**Adjustment of the transverse strain of In6AsP5 (Cm) by strain along [001] under uniaxial stress**

This entry records the search for the strain along [001] under uniaxial stress at which the transverse strain of In6AsP5 (Cm) reaches 0.694 %, within 0.070 %. Each run is a GFN1-xTB calculation performed in tblite 0.8.0. Calculations are available only at the following settings: -2, -1, +1 and +2 %.

The first run, at -1 %, gives 0.339 %.

So far the result is too low. It is known that a crystal that is stretched in one direction usually shrinks across it. The search therefore moves to -2 %, which yields 0.672 %.

This is close enough to the target of 0.694 % to satisfy the tolerance. The search therefore ends, having required two runs.